The aim is a crystal among 12 films that contain antimony whose ionisation energy is 3.892 eV, within 0.030 eV. The ionisation energy is obtained with LDA in GPAW for one candidate after another. All calculations use crystal structures relaxed previously with PBE.

Earlier calculations provide the band gap of all candidates. They are listed here.

```
candidate	crystal structure	film	band gap (eV)
In2SbP(11-20)	P3m1	8.9 Å	0.888
Ga4SbAsP2(11-20)	–	8 Å, As at the surface	1.183
Na2ZnSnSb2(100)	–	9 Å, Sn at the surface	0.187
KSbS2(001)	C2/c	14.8 Å	1.309
GaInSb2(11-20)	R3m	9.1 Å	0.604
Ga4BiSbP2(11-20)	–	8 Å, Bi at the surface	0.927
CaGa2Sb2(11-20)	R-3m	4.4 Å	0.799
GaInSbP(11-20)	R3m	8.6 Å	0.832
In6BiSb3As2(11-20)	–	7 Å, As at the surface	0.331
GeSnSb2Te5(010)	Cm	12.4 Å	0.540
Ga3SbAs2(11-20)	P3m1	10.4 Å	0.597
Ga4In2SbAsP4(100)	–	8 Å, Sb at the surface	1.115
```

Among films that contain antimony, a larger band gap has mostly gone with a higher ionisation energy in earlier results. The search uses this to pick the next candidate.

GeSnSb2Te5(010) comes first and gives an ionisation energy of 4.659 eV. Since the value is above the target, Na2ZnSnSb2(100) is chosen for its smaller band gap of 0.187 eV. Its result is 3.905 eV. This crystal satisfies the target, and no further candidates are needed.